The question for ZnSnO3 (R32) is at which biaxial strain in the (0001) plane its density reaches 6.569 g/cm³, within 0.010 g/cm³. We are answering it with PBE calculations in VASP. For now, the set of settings we can run is limited to -3.6, -2.4, -1.2 and 0 %.

Starting from 0 %, we get 6.478 g/cm³. Our current value is too low, and stretching a crystal usually lowers its density. That tells us which side to search, so the next setting was -2.4 %, giving 6.663 g/cm³. The linear estimate from the two most recent runs is about -1.2 %, so we went to the nearest available setting, -1.2 %. That gives 6.570 g/cm³. That result falls inside the tolerance, which completes the search.